We want to find the thickness of a film with (0001) faces at which GeO2 (P3_121) has an ionisation energy of 8.306 eV, to within 0.006 eV, using PBE in VASP 6.6.1. Because runs can only be done at 7.7, 9.6, 11.5 and 13.4 Å, the question has to be settled at one of these settings.

At 9.6 Å, the first calculation yields 8.245 eV. Because the result is too low and the trend is not yet known, a second calculation follows at 11.5 Å, with 8.305 eV. With that, the result sits within the tolerance of the target, and the search closes after two runs.